Which of 15 crystals that contain bromine has a Debye temperature of 123.90 K, within 7.00 K? The Debye temperature is calculated with PET-OMAD-S in UPET, one candidate at a time. Before starting, the mean atomic mass of each crystal is available, as follows.

```
candidate,mean atomic mass (u)
CsCaIBr2 (P4/mmm),92
Cs2Ag2Br3Cl3 (Fmm2),83
Ca2PBr (R-3m),48
Zn4Cd2Hg2P4Br3Cl (Fmm2),80
KSn2AsBr2 (P-6m2),85
Cs4I3Br (Im-3m),124
Zn2CdHgP2BrCl (Cm),78
KBrO3 (R3m),33
KNa3Br4 (Pm-3m),53
Rb2BrCl (P4/mmm),72
CsCdIBr2 (P4/mmm),106
Sr3CaBr2N2 (Pm),61
RbKBr2 (P4/mmm),71
Ag5IBrCl3 (Imm2),85
In2PBr (Pmn2_1),85
```

Within crystals that contain bromine, earlier results suggest that a higher mean atomic mass mostly means a lower Debye temperature. Candidates picked with that in mind. For Cs2Ag2Br3Cl3, taken first, the calculated Debye temperature is 154.63 K. The value is too high, so the next pick has a higher mean atomic mass. CsCaIBr2, with 92 u, gives 155.30 K. The result for CsCaIBr2 runs counter to the rule and away from the target, which shows the mean atomic mass is not all that matters. The search goes on. Result above target. Next candidate CsCdIBr2, whose mean atomic mass of 106 u is higher. It gives 166.13 K. This went the wrong way. CsCdIBr2 does not follow the rule, so there is more to it than the mean atomic mass. Search continues. Going to a higher mean atomic mass because the value is too high: Cs4I3Br, mean atomic mass 124 u, result 121.56 K. This is the crystal sought (target 123.90 K). Search stopped after four runs.